Locating the biaxial strain in the (0001) plane at which Si (P6_3/mmc) reaches a set mean nearest-neighbour distance

The question for Si (P6_3/mmc) is which biaxial strain in the (0001) plane gives a mean nearest-neighbour distance of 2.3366 Å within 0.0020 Å. Runs with revPBE in ABINIT settle it. The available runs cover -2.25, -1.5, -0.75 and 0 % and no other settings.

At 0 %, the first result is 2.3720 Å. So far the result is too high. It is known that stretching a crystal usually moves its atoms apart. This points to -0.75 % as the next setting, which yields 2.3597 Å. A linear estimate from the last two runs puts the target near -2.16 %. We run at -2.25 %, the closest available setting, and obtain 2.3361 Å. That meets the target of 2.3366 Å within the tolerance. The search ends after three runs.

Below, the runs described above are listed in the sequence in which they were made.

| strain (%) | mean nearest-neighbour distance (Å) |
|---|---|
| 0 | 2.3720 |
| -0.75 | 2.3597 |
| -2.25 | 2.3361 |